At which biaxial strain in the (001) plane does the volume per atom of InFeCo2 (Heusler) equal 13.190 Å³, within 0.020 Å³? PET-OMat-S calculations in UPET are used to answer this. Runs are available at -1.5, 0, +1.5 and +3 % and at no intermediate or further settings.

A first run at 0 % results in 13.315 Å³.
It is known that stretching a crystal usually gives it more volume. With the current value too high, this points to -1.5 % as the next setting. The run gave 13.203 Å³.
The result is within the tolerance, which ends the search. In total, two runs were needed.